Among 11 films with (010) faces, I am looking for one with a minimum direct gap of 1.55 eV, within 0.08 eV. I calculate the minimum direct gap one candidate at a time with optB88-vdW in CP2K 2026.2.

For each candidate, the mean nearest-neighbour distance from earlier calculations is listed below.

```
candidate         crystal structure                    film  mean nearest-neighbour distance (Å)
Hf3Sn3S4O8(010)                   –   7 Å, S at the surface                                2.123
HfSnO4(010)                       –   7 Å, O at the surface                                2.009
Li2O(010)                      Pnma                   4.6 Å                                1.840
ZrTiO4(010)                P2_12_12                  12.8 Å                                1.924
Sc2GeTe2Se2(010)               Imm2                   8.7 Å                                2.688
Hf3Sn3Se4O8(010)                  –  7 Å, Se at the surface                                2.154
LaCO(010)                      C2/m                   5.9 Å                                1.965
Al4SbAs2P(010)                   Cm                   8.1 Å                                2.441
SnS(010)                       Pnma                   8.0 Å                                2.582
PtI2(010)                    P2_1/c                  12.8 Å                                2.649
RbAuI3(010)                    C2/m                  11.8 Å                                2.897
```

I used a trend from earlier results for films with (010) faces. Those with a larger mean nearest-neighbour distance mostly have a smaller minimum direct gap.

First I calculated HfSnO4(010), and the minimum direct gap is 2.26 eV. Since the result is too high, I moved to Al4SbAs2P(010), whose mean nearest-neighbour distance is larger at 2.441 Å. The result is 1.50 eV. This meets the target: Al4SbAs2P(010) gives 1.50 eV, after two runs in total.